The biaxial strain in the (001) plane at which the density of Mn2Cd4Te3Se3 (Pm) reaches 5.562 g/cm³ within 0.010 g/cm³ is sought. It is determined by PET-OMat-S+D3(BJ) calculations with UPET 0.3.1. Only -3.6, -2.4, -1.2 and 0 % are supported as settings for new runs.

At 0 %, a value of 5.422 g/cm³ is obtained. It is known that stretching a crystal usually lowers its density. With the current value too low, −2.4 % was therefore chosen next, and 5.559 g/cm³ was obtained. With this, 5.562 g/cm³ is matched within the tolerance after two runs, and the search is closed.